Our goal here is a band gap of 2.279 eV for SiGe5N8 (Pm), within 0.030 eV. We vary the biaxial strain in the (001) plane and calculate each setting with LDA in CP2K. The structures we start from come out of an earlier relaxation with PBEsol, not with the method used here. We can only run calculations at -2.4, -1.2, 0, +1.2 and +2.4 %, so those are the settings we have to work with.

The first run, at 0 %, gives 2.478 eV. We need a lower value but can't tell the direction from one run, so we check −1.2 %. It gives 2.614 eV. If we draw a straight line through the last two points, it reaches the target near +1.8 %. We run the closest available setting, +1.2 %, and get 2.293 eV. We are within the tolerance now, so we can stop. In total it takes three runs.

Below, the runs appear in the order we made them, each one as described above.

```
strain (%)  band gap (eV)
0                   2.478
−1.2                2.614
1.2                 2.293
```